## Zr7HfN8 (C2/m): finding the share of N replaced by C that gives a wanted density

This entry tracks a search for the share of N replaced by C that brings the density of Zr7HfN8 (C2/m) to 7.529 g/cm³, within 0.030 g/cm³, using PBE calculations in SIESTA 5.4.2. Bear in mind that we can only look at 0, 37.5, 62.5, 75 and 100 %, since those are the settings for which runs can be done here.

A first calculation at 75 % yields 7.425 g/cm³.

That is too low, and one run alone does not show which way to move, so a second run was made at 37.5 %. It gives 7.676 g/cm³.

A straight line through the last two runs reaches the target at about 59 %. The nearest available setting is 62.5 %, which gives 7.510 g/cm³.

That is close enough to the target of 7.529 g/cm³, and the search ends.

All runs mentioned so far are collected in the following table, in the order they were carried out.

| share replaced (%) | density (g/cm³) |
|---|---|
| 75 | 7.425 |
| 37.5 | 7.676 |
| 62.5 | 7.510 |